Target: a density of states near the Fermi level of 0.66 states/eV per atom, within 0.02 states/eV per atom. The candidates are 11 crystals of space group P-4m2. We run PBEsol calculations in SIESTA, one crystal after another. Earlier calculations cover the volume per atom of each candidate. The values are collected in this table.

\begin{tabular}{lr}
\hline
candidate & volume per atom (Å³) \\
\hline
TaSiC2 & 12.35 \\
GaSbP2 & 24.81 \\
Al2AsN & 15.80 \\
Ca2Si3Pb3 & 23.50 \\
Ca3Hf3Pb2C2 & 20.59 \\
MoSiC2 & 11.77 \\
Si3C & 14.71 \\
Ca2Sn3Pb3 & 27.73 \\
Ca2Ge3Pb3 & 24.64 \\
WSiC2 & 11.85 \\
Ge3Sn & 26.32 \\
\hline
\end{tabular}

The choice is guided by earlier results for crystals of space group P-4m2. They show that a larger volume per atom mostly comes with a lower density of states near the Fermi level. We start with Ge3Sn. The result is 0.05 states/eV per atom. Since the value is too low, we look for a smaller volume per atom. MoSiC2 has 11.77 Å³. It gives 0.67 states/eV per atom. This crystal matches the target within the tolerance. The search is done.